# Finding the thickness of a film with (101) faces at which Mg4SiGe (P4/mmm) reaches a target mean nearest-neighbour distance

The mean nearest-neighbour distance of Mg4SiGe (P4/mmm) is to reach 2.6767 Å, within 0.0009 Å, by a suitable choice of thickness of a film with (101) faces. Calculations with LDA in the unnamed plane-wave code find it. Runs are possible only at 3.6, 7.2, 10.9 and 14.5 Å.

Run 1, at 3.6 Å, gives 2.6704 Å. Too low already at the end setting: this leaves only the settings on one side. Trying 7.2 Å next gives 2.6761 Å. This lies within the tolerance, so the search ends after two runs.